This search finds the biaxial strain in the (0001) plane for which TiMnO3 (R-3) reaches a band gap of 0.907 eV, with a tolerance of 0.020 eV. Runs use PBEsol in GPAW. Only the following settings are available for runs: -4.5, -3, -1.5 and 0 %.

Starting at 0 % gives 1.082 eV. The first run already used a setting at the end of the range, and its value came out too high. That leaves only the settings on one side of it, so the next run uses −3 %. It gives 0.899 eV. With this result inside the tolerance, the search ends. It took two runs. By interpolation, the setting for exactly 0.907 eV is about −2.87 %.